### Locating a given formation energy among crystals of three elements

To identify which of 9 crystals of three elements had a formation energy of −0.3201 eV/atom within 0.0200 eV/atom, the candidates were calculated individually with PBEsol in GPAW. Values of the mean nearest-neighbour distance for each candidate were available from earlier calculations and are listed in the following table.

```
candidate              mean nearest-neighbour distance (Å)
CoNiPt2 (Cm)                                        2.5677
AlAgGe (half-Heusler)                               2.6507
In3AsP2 (I4/mmm)                                    2.7201
Ru2SiGe (P-3m1)                                     2.5119
Ta2Nb3Mo (P-3m1)                                    2.7853
In12FeOs3 (Amm2)                                    2.6322
ZnSiP2 (P4/mmm)                                     2.6180
InCuSn (I4mm)                                       2.8203
V6As5P (P-62m)                                      2.4252
```

For crystals of three elements, previous results indicated that the mean nearest-neighbour distance and the formation energy mostly rose together, those with a larger mean nearest-neighbour distance having a higher formation energy. This informed the selection.

1. For Ru2SiGe, the first candidate, the calculated formation energy was −0.4885 eV/atom.
2. The value lay below the target, so the search moved to a larger mean nearest-neighbour distance. For ZnSiP2, with 2.6180 Å, the calculation gave 0.3501 eV/atom.
3. By a linear estimate from the two latest results, the target corresponds to a mean nearest-neighbour distance of about 2.5332 Å. The closest remaining candidate, CoNiPt2 at 2.5677 Å, yielded −0.0533 eV/atom.

The search, which comprised three runs in total, did not produce the wanted crystal. Its guiding rule and the results obtained up to that point required a mean nearest-neighbour distance from 2.5119 Å to 2.5677 Å, and no remaining candidate met this condition. The nearest result, −0.4885 eV/atom, belonged to Ru2SiGe.